Target: density of states near the Fermi level of 0.495 states/eV per atom, within 0.030 states/eV per atom, among 16 films with (010) faces. Method PBE, program CP2K 2026.2, one candidate per run.

Earlier calculations give the mean nearest-neighbour distance of all candidates. They are collected in the following table.

```json
[
  {"candidate": "PdPtGe2(010)", "crystal structure": "Pmn2_1", "film": "5.8 Å", "mean nearest-neighbour distance (Å)": 2.53},
  {"candidate": "TaWN2(010)", "crystal structure": "Pmc2_1", "film": "17.5 Å", "mean nearest-neighbour distance (Å)": 2.17},
  {"candidate": "TaAgW3(010)", "crystal structure": "Cm", "film": "9.1 Å", "mean nearest-neighbour distance (Å)": 2.68},
  {"candidate": "Ti2AlIr2Si3(010)", "crystal structure": "–", "film": "9 Å, Al at the surface", "mean nearest-neighbour distance (Å)": 2.42},
  {"candidate": "TiNb2Mo(010)", "crystal structure": "–", "film": "9 Å, Ti at the surface", "mean nearest-neighbour distance (Å)": 2.76},
  {"candidate": "NbW2(010)", "crystal structure": "Fmmm", "film": "4.5 Å", "mean nearest-neighbour distance (Å)": 2.63},
  {"candidate": "Zr2HfCN2(010)", "crystal structure": "Immm", "film": "9.2 Å", "mean nearest-neighbour distance (Å)": 2.20},
  {"candidate": "WP2(010)", "crystal structure": "Cmc2_1", "film": "11.1 Å", "mean nearest-neighbour distance (Å)": 2.29},
  {"candidate": "TiVS2(010)", "crystal structure": "–", "film": "12 Å, Ti at the surface", "mean nearest-neighbour distance (Å)": 2.34},
  {"candidate": "CuSe2(010)", "crystal structure": "Pnnm", "film": "12.5 Å", "mean nearest-neighbour distance (Å)": 2.46},
  {"candidate": "Ni2SiGe(010)", "crystal structure": "Pmc2_1", "film": "11.3 Å", "mean nearest-neighbour distance (Å)": 2.31},
  {"candidate": "TiSi(010)", "crystal structure": "–", "film": "8 Å, Ti at the surface", "mean nearest-neighbour distance (Å)": 2.62},
  {"candidate": "TiAl3CuPt(010)", "crystal structure": "Amm2", "film": "3.7 Å", "mean nearest-neighbour distance (Å)": 2.54},
  {"candidate": "TiIrO4(010)", "crystal structure": "P2_1/c", "film": "4.8 Å", "mean nearest-neighbour distance (Å)": 1.87},
  {"candidate": "ZrTiV2S4(010)", "crystal structure": "–", "film": "12 Å, Zr at the surface", "mean nearest-neighbour distance (Å)": 2.37},
  {"candidate": "W3Mo2Si10(010)", "crystal structure": "Fmmm", "film": "7.9 Å", "mean nearest-neighbour distance (Å)": 2.55}
]
```

The selection was guided by earlier results for films with (010) faces, according to which those with a larger mean nearest-neighbour distance mostly have a higher density of states near the Fermi level.

For TaAgW3(010), taken first, the density of states near the Fermi level is found to be 0.840 states/eV per atom. Above target, hence a candidate with a smaller mean nearest-neighbour distance: ZrTiV2S4(010) (mean nearest-neighbour distance 2.37 Å) gives 0.711 states/eV per atom. Too high. Next is Zr2HfCN2(010), whose mean nearest-neighbour distance is smaller (2.20 Å). Result: 0.244 states/eV per atom. The target corresponds, by a straight line through the two latest results, to a mean nearest-neighbour distance of about 2.29 Å. WP2(010) is closest at 2.29 Å. It gives 0.375 states/eV per atom. By the linear estimate, the mean nearest-neighbour distance should be about 2.37 Å. Nearest among the remaining crystals: TiVS2(010), 2.34 Å, giving 0.697 states/eV per atom. This is too high, so a crystal with a smaller mean nearest-neighbour distance is taken next: Ni2SiGe(010), with 2.31 Å. It gives 0.504 states/eV per atom. With this result the search ends, since this crystal is the one being looked for.